The question is which of 16 antimony-doped crystals has a change in volume per atom of 1.420 %, within 0.200 %. The change in volume per atom is calculated with GFN1-xTB in tblite 0.8.0, one candidate at a time. For each candidate the distance to the site's neighbours is already known from earlier calculations, and these values are collected in the following table.

```
candidate   crystal structure                                                               defect  mean distance to neighbours (Å)
BP                   wurtzite                                           Sb-doped, cell of 72 atoms                             2.17
Si4Sn                    C2/m                                           Sb-doped, cell of 30 atoms                             2.65
Si3GeSn                    Cm                                           Sb-doped, cell of 30 atoms                             2.62
SiGe2                    C2/m  Sb-doped, +0.5% biaxial strain in the (001) plane, cell of 36 atoms                             2.64
Si5Ge3                  P-43m                                           Sb-doped, cell of 64 atoms                             2.63
TaWMo2Se8                Pmm2                                           Sb-doped, cell of 24 atoms                             2.86
SiGe3Sn2                 P3m1                                           Sb-doped, cell of 36 atoms                             2.77
In2AsP                  P-4m2                                           Sb-doped, cell of 32 atoms                             2.78
Si3Ge5Sn3C               P3m1                                           Sb-doped, cell of 36 atoms                             2.67
Al4AsP3                   R3m                                           Sb-doped, cell of 32 atoms                             2.57
C                     diamond                                           Sb-doped, cell of 54 atoms                             1.89
TiSi4C5                   R3m                                           Sb-doped, cell of 40 atoms                             2.11
Si7SnC8                    Cm                                           Sb-doped, cell of 32 atoms                             2.13
WMoSe3S                    Cm                                           Sb-doped, cell of 24 atoms                             2.79
Sn                   P6_3/mmc                                           Sb-doped, cell of 36 atoms                             2.82
Mo2Se3S                  P3m1                                           Sb-doped, cell of 24 atoms                             2.85
```

Earlier results for antimony-doped crystals point to a tendency for the change in volume per atom to be smaller when the distance to the site's neighbours is larger, and the search makes use of this.

The first candidate is Sb-doped Mo2Se3S, with a calculated change in volume per atom of −3.418 %.

Since the result lies below the target, the next candidate should have a smaller distance to the site's neighbours. The crystal Sb-doped Si7SnC8, with 2.13 Å, gives 1.376 %.

The result lies within the allowed deviation from the target, and this crystal ends the search.